We have 15 crystals of four elements and want one whose formation energy is −2.01 eV/atom, give or take 0.10 eV/atom. We calculate the formation energy for one candidate after another with r2SCAN in the unnamed plane-wave code. Here is the volume per atom for each candidate, taken from earlier calculations.

```
candidate   structure  volume per atom (Å³)
Sr2TiNbO6        I4/m                12.512
LaBiTe2O       P4/nmm                29.608
Pb4TeSe2S        P3m1                37.570
ZrTiW2N2         Amm2                13.156
NiIr2RuSi8       Cmmm                14.597
NbRuPb2O6      P4/mmm                12.911
AlGaIn2As4        R3m                25.583
ZrHf2CN2        P-3m1                12.057
ThAgPO         P4/nmm                17.447
Na2TaNbO6         R-3                11.826
Ba2TiSnO6        Pmm2                13.552
PtIrWMo          Pmmm                14.983
Zr2SiGeO8        Imm2                10.709
CsPH2O4        P2_1/m                14.514
Li4Ag2BiSb      P-4m2                18.829
```

For crystals of four elements, earlier results tell us something useful: when the volume per atom is larger, the formation energy is mostly higher too. So we let the volume per atom steer the search.

Our first calculation, for Na2TaNbO6, gives a formation energy of −2.81 eV/atom. That lands too low. We choose ThAgPO, which has a larger volume per atom of 17.447 Å³, and get −2.07 eV/atom. This crystal meets −2.01 eV/atom, and we need to look no further.